Here, PBEsol calculations in VASP 6.6.1 locate the biaxial strain in the (0001) plane that gives SiC (P3m1) a mean nearest-neighbour distance of 1.8945 Å to within 0.0008 Å. Runs are possible at -2.4, -1.2, 0, +1.2 and +2.4 % only.

The first run, at 0 %, gives 1.8859 Å. So far the result is too low, and stretching a crystal usually moves its atoms apart. The next run therefore uses +1.2 % and yields 1.8947 Å. With this result inside the tolerance, the search concludes after two runs. Between the runs, interpolation gives about +1.17 % for exactly 1.8945 Å.